### Tuning the density of Ni2Pd2SiGe3 (Pm) through the biaxial strain in the (001) plane

The question here is which biaxial strain in the (001) plane brings the density of Ni2Pd2SiGe3 (Pm) to 8.176 g/cm³ within 0.010 g/cm³, and we address it with PBE in CP2K. Because the runs could be performed only at -3, -2, -1 and 0 %, the search for the wanted value is restricted to these settings.

Starting at 0 %, the calculation returns 7.980 g/cm³.

The value so far was too low. Because stretching a crystal usually lowers its density, the next run used -1 %, which gave 8.046 g/cm³.

From the last two runs, a linear estimate puts the target at roughly -3.0 %. At -3 %, the closest setting available, the result is 8.175 g/cm³.

The value is therefore acceptable, and the search concludes after three runs in total.